Among 11 crystals that contain mercury, the one with a formation energy of -1.24 eV/atom, within 0.04 eV/atom, was sought by calculating one candidate after another with PBEsol in VASP.

For every candidate, the table below gives the mean atomic mass, which was known beforehand.

| candidate | mean atomic mass (u) |
|---|---|
| BaHg2P2 (I4/mmm) | 120 |
| ZnHgS2 (P6_3mc) | 83 |
| InAgHg2Te4 (I-42m) | 142 |
| HgSn2 (fluorite) | 146 |
| Mg2HgTe2S (P3m1) | 89 |
| ZnCrFeHg (P4mm) | 93 |
| Mg4CdHgAs4 (Pm) | 71 |
| Cd3HgSe2S2 (P3m1) | 95 |
| HgPb3Se4 (R3m) | 142 |
| Ba2Hg3As2O2 (I4/mmm) | 118 |
| Na2HgCl3 (P-3m1) | 59 |

Among crystals that contain mercury, a higher mean atomic mass has mostly gone along with a higher formation energy in earlier results, which served as a guide in this search. ZnCrFeHg is taken first, and its formation energy comes to 0.39 eV/atom. Since the result lies above the target, the next candidate has a lower mean atomic mass. It is Na2HgCl3, at 59 u, and it gives -1.23 eV/atom. The value is close enough to -1.24 eV/atom to identify this crystal as the one sought, after two runs.